**Finding the right strain along [0001] under uniaxial stress for a target mean nearest-neighbour distance of W2Mo3N5 (P-6m2)**

We want to find the strain along [0001] under uniaxial stress at which W2Mo3N5 (P-6m2) has a mean nearest-neighbour distance of 2.1752 Å, to within 0.0008 Å. The calculations use MACE-MPA-0 in MACE. Keep in mind that the runs are limited to 0, +0.8, +1.6 and +2.4 %.

The first run, at 0 %, gives 2.1706 Å. We are too low at the moment. Recall that stretching a crystal usually moves its atoms apart. Following that, we try +1.6 % next, which gives 2.1806 Å. The last two runs, joined by a straight line, point to roughly +0.74 %. We take +0.8 %, the nearest option, which gives 2.1756 Å. That is within the tolerance, so the search ends here after three runs.